Using TPSS calculations in VASP, one crystal at a time, we look among 16 crystals that contain gallium for a band gap of 1.26 eV, within 0.10 eV.

Earlier calculations give the volume per atom of each candidate, as listed in the table below.

```
candidate     structure  volume per atom (Å³)
Ga3InN4            P3m1                  12.6
Ba3GaO            Pm-3m                  31.8
Ba2TaGaO6        P4/mmm                  13.4
ScGaO3              R32                  10.9
AlGa2SbAs2        I-4m2                  25.2
Al2GaAsP2          P3m1                  21.5
AlGa2N3            P3m1                  11.3
GaIn3SbAs3         Pmm2                  29.3
GaN         zinc blende                  11.6
MnGaCo2         Heusler                  11.3
GaInAsP            Pmm2                  24.7
LiGaInPt          F-43m                  16.2
GaBSb2              R3m                  23.6
Sc2GaN3          I4/mmm                  11.0
CaGaSiH            P3m1                  17.0
AlGa3O6              R3                   9.6
```

For crystals that contain gallium, earlier results indicate that volume per atom and band gap mostly run against each other. A larger volume per atom tends to mean a smaller value of band gap, and we let this steer the search. First we calculate GaIn3SbAs3 and obtain a band gap of 0.00 eV. That falls short, so we pick a candidate with a smaller volume per atom, namely Al2GaAsP2 (21.5 Å³), which yields 1.24 eV. With this result the search ends, since the crystal matches the target of 1.26 eV.